Finding the pressure that gives TiV3O8 (P2/m) a chosen volume per atom

In this example we want to find the pressure at which the volume per atom of TiV3O8 (P2/m) comes to 10.068 Å³, within 0.040 Å³. We answer this with calculations using PET-OMat-S in UPET 0.3.1. Only 0, 5, 10 and 15 GPa are available as settings for the runs, and any answer must be chosen from among them.

A first run at 10 GPa gives us 9.979 Å³.
With a value that is too low, we can use what physics tells us to pick the next setting. In this case pressure lowers the volume per atom, which points toward 5 GPa, and that setting gives 10.178 Å³.
The search stops at this point because the target 10.068 Å³ falls between the results of the neighbouring settings 5 GPa and 10 GPa, and both lie outside the tolerance. The closer one is 10 GPa, giving 9.979 Å³. Interpolating along a straight line between the two results places the target at about 7.8 GPa.